Our question: at what biaxial strain in the (010) plane does the volume per atom of CdSeO3 (Pnma) reach 13.50 Å³, within 0.01 Å³? We answer it with PBEsol calculations in GPAW. We can only run the calculation at a fixed set of settings. These are 0, +0.8, +1.6 and +2.4 %.

Run one, at 0 %, gives 13.42 Å³.

We are too low at the moment. Recall that stretching a crystal usually gives it more volume. This points us to +0.8 %, which gives 13.50 Å³.

That meets the tolerance. No further runs are needed.